# Tuning the Sommerfeld coefficient of TaVSi2As2 (P4mm) by biaxial strain in the (110) plane

This search looks for the biaxial strain in the (110) plane that gives TaVSi2As2 (P4mm) a Sommerfeld coefficient of 0.81 mJ/(K²·mol of atoms), with a tolerance of 0.01 mJ/(K²·mol of atoms). All runs use PBEsol+DMFT in w2dynamics 1.1.5 on the bands of Quantum ESPRESSO 7.5. All calculations use crystal structures relaxed previously with r2SCAN. The calculations assume a paramagnet at 600 K. The available settings are limited to 0, +1.2, +2.4 and +3.6 %.

Starting at 0 % gives a value of 0.95 mJ/(K²·mol of atoms). The starting setting lay at the limit of the range, and its value exceeded the target. All remaining candidates lay on one side of it. +2.4 % was tried next and gave 0.68 mJ/(K²·mol of atoms). A linear estimate from the last two results puts the target near +1.2 %. The closest setting is +1.2 %, which gives 0.81 mJ/(K²·mol of atoms). This lies within the tolerance of the target, so the search ends.